We look for the biaxial strain in the (001) plane at which SiGe3O8 (Cmmm) has a density of 5.46 g/cm³. A result within 0.01 g/cm³ of this counts as a match. All runs use PBE in GPAW 26.7.0. To answer this, we work with a short list of settings: 0, +0.5, +1 and +1.5 %. No other settings can be used for the runs.

The search starts at 0 %, where the result is 5.54 g/cm³. At this point the result is too high. Here a basic fact helps us: stretching a crystal usually lowers its density. Following it, we choose +1 % for the next run and obtain 5.46 g/cm³. That result lies within the tolerance, and we can stop here. The search took two runs.